This search looks for the biaxial strain in the (0001) plane at which C (R-3m) has a volume per atom of 8.558 Å³, within 0.040 Å³. Each run uses LDA in CP2K 2026.2. Runs are available only at -2, -1, 0, +1 and +2 %.

The search starts at 0 %. The result is 8.764 Å³. So far the result is too high. Because stretching a crystal usually gives it more volume, the search moved to -1 %. That run gave 8.543 Å³. The search finished after two runs. The last result is within the tolerance. By interpolation, the setting for exactly 8.558 Å³ is about -0.93 %.